This work finds, by PET-MAD-S 1.6 calculations with UPET, the pressure for which the density of ScAgC2 (P4/nmm) equals 5.947 g/cm³ to within 0.010 g/cm³. Runs are available at 0, 2, 4 and 6 GPa and at no intermediate values.

Initially, at 0 GPa, the value is 5.707 g/cm³. Because pressure raises the density, a result that is too low points to 2 GPa as the next setting. This run gives 5.795 g/cm³. Linear estimation from the last two points suggests about 5.5 GPa, so 6 GPa is run next, yielding 5.953 g/cm³. This value is within the tolerance, and the search stops here after three runs.